Calculations with PBE in VASP are used to find the pressure at which the minimum direct gap of Ta2O5 (I4/mmm) comes to 1.72 eV, allowing a deviation of 0.01 eV. It should be understood that results can be obtained solely at 0, 1.5, 3, 4.5 and 6 GPa.

The first run, at 0 GPa, gives 1.66 eV.

The search began at a setting at the edge of the range, where the value proved too low. This leaves settings on a single side, of which 1.5 GPa comes next. Its result is 1.69 eV.

A straight line through the last two runs reaches the target at about 3.0 GPa. The nearest available setting is 3 GPa, which gives 1.72 eV.

The deviation from the target is within the tolerance, and the search ends here.